Calculations with PBEsol in VASP 6.6.1 are used to determine the pressure at which AlNi2Cu4Pt (R-3m) reaches a volume per atom of 11.233 Å³, allowing a deviation of 0.030 Å³. Calculations are available only at 0, 3, 6 and 12 GPa, so the answer can be given only in terms of these settings.

The first setting tried is 0 GPa, which gives 11.877 Å³. The present value is too high. Given that pressure lowers the volume per atom, the appropriate step is towards 3 GPa, and the run at that setting returned 11.696 Å³. A straight line through the last two runs reaches the target at about 10.7 GPa. The nearest available setting is 12 GPa, which gives 11.230 Å³. The result is thus within the tolerance, which concludes the search after three runs.

For reference, the table that follows lists every run discussed so far, arranged in the sequence in which it was performed.

| pressure (GPa) | volume per atom (Å³) |
|---|---|
| 0 | 11.877 |
| 3 | 11.696 |
| 12 | 11.230 |